# The effective hole mass across crystals of four elements and the search for a match

Using PBEsol in VASP 6.6.1, we went through 14 crystals of four elements one candidate at a time, looking for one with an effective hole mass of 1.179 mₑ, within 0.060 mₑ.

We start from the minimum direct gap values of the candidates, which earlier calculations have already provided.

```
candidate             minimum direct gap (eV)
TiGe2SnO8 (Cmmm)                        1.906
HgPb2Te2Se (P3m1)                       0.560
HfGe2SnO8 (Cmm2)                        1.789
LaAl2BiO6 (P4_2/mcm)                    2.954
Y3Sc2InN6 (Pm)                          0.498
Al2GaInSb4 (Pmm2)                       0.494
Sc2In2BN5 (R3m)                         1.370
Mg2GeS2O2 (Cm)                          1.041
AlGaB2As4 (P-42m)                       0.621
CaZnCd2O4 (Amm2)                        0.521
LiNb2HO6 (R3)                           3.207
Rb2CuBiCl6 (Fm-3m)                      1.832
Zn4Cd3Se3S4 (R3m)                       0.679
Zn2CdTeSe2 (P3m1)                       0.499
```

We are guided by earlier results for crystals of four elements, in which a larger minimum direct gap mostly came with a larger effective hole mass.

The first candidate is Y3Sc2InN6, with an effective hole mass of 0.435 mₑ. The value lies below the target, so we move to HfGe2SnO8, whose larger minimum direct gap of 1.789 eV should help. It gives 1.634 mₑ. From a linear estimate based on the last two results, the target corresponds to a minimum direct gap near 1.299 eV. The closest remaining candidate is Sc2In2BN5 (1.370 eV), which yields 0.688 mₑ. Our results, together with the rule that guided the search, narrow the minimum direct gap of the wanted crystal to a window from 1.370 eV to 1.789 eV. No untried candidate lies in that window, so the search ends here after three runs. The closest result was 1.634 mₑ for HfGe2SnO8.